Which of 15 elemental crystals has a maximum zone-centre phonon frequency without LO shift of 300 cm⁻¹, within 20 cm⁻¹? The maximum zone-centre phonon frequency without LO shift is calculated for one candidate at a time with LDA in GPAW 26.7.0. The following table gives the volume per atom of the candidates, taken from earlier calculations.

```
candidate  structure  volume per atom (Å³)
Ru               hcp                  13.0
Si           diamond                  19.8
V                hcp                  12.9
Os               hcp                  13.6
Al          P6_3/mmc                  15.9
Zr               hcp                  21.7
Pd               hcp                  14.2
Te            P3_121                  30.9
Pt              Cmcm                  14.8
In              Cmcm                  24.5
In               hcp                  24.5
Au               hcp                  16.9
Si          P6_3/mmc                  19.7
Rh               hcp                  13.3
C            diamond                   5.5
```

The choice is guided by earlier results for elemental crystals. In these, the crystals with a larger volume per atom mostly have a lower maximum zone-centre phonon frequency without LO shift.

Candidate 1 is Os, with a calculated maximum zone-centre phonon frequency without LO shift of 225 cm⁻¹. This is too low, so the next candidate should have a smaller volume per atom. We take V, whose volume per atom is 12.9 Å³. It gives 341 cm⁻¹. Too high. Following the rule of thumb, we pick Rh, with a larger volume per atom of 13.3 Å³. The result is 258 cm⁻¹. Too low. Following the rule of thumb, we pick Ru, with a smaller volume per atom of 13.0 Å³. The result is 270 cm⁻¹. The search stops after four runs without a result. According to the results so far and the guiding rule, the volume per atom of the wanted crystal should lie between 12.9 Å³ and 13.0 Å³. No candidate left untried lies within this interval. The closest value came from Ru: 270 cm⁻¹.